This search goes through 13 crystals of space group P-3m1 to find an elastic constant C33 of 41.52 GPa, within 0.90 GPa. One candidate is calculated at a time, using rVV10 in the unnamed plane-wave code. Earlier calculations give the mean nearest-neighbour distance for each candidate, as listed below.

```
candidate    mean nearest-neighbour distance (Å)
Sc2Ge2Te5                                  2.957
Hf3NbS8                                    2.536
MoTeSe                                     2.642
Ta3NbS8                                    2.498
NiH2O2                                     1.200
ZrTeSe                                     2.812
TaWSe4                                     2.603
In2Ge2Te5                                  2.982
TaWTe4                                     2.802
WMoTe4                                     2.767
Sc2Ge2Se3S2                                2.715
CdGe2Cl6                                   2.706
TaWS4                                      2.469
```

Among crystals of space group P-3m1, a larger mean nearest-neighbour distance mostly goes with a lower elastic constant C33, according to earlier results. The search uses this as a guide. First comes Sc2Ge2Te5, with an elastic constant C33 of 54.99 GPa. The value lies above the target, so the next candidate needs a larger mean nearest-neighbour distance. In2Ge2Te5, with 2.982 Å, gives 41.77 GPa. That settles it: this is the crystal that was looked for.